For LaB6 (Pm-3m), we seek the strain along [001] under uniaxial stress that yields a volume per atom of 10.438 Å³ to within 0.009 Å³, by means of SevenNet-0 calculations in SevenNet 0.13.0. Runs are available exclusively at 0, +1, +2 and +3 %, and no intermediate settings were examined.

Starting at +2 %, we obtain 10.377 Å³.
The result to date is too low. It is established that stretching a crystal usually gives it more volume, so the search continues with +3 %, for which a value of 10.440 Å³ is obtained.
Agreement with 10.438 Å³ is thus achieved within the tolerance, concluding the search after two runs.
Interpolation indicates that exactly 10.438 Å³ corresponds to roughly +2.97 %.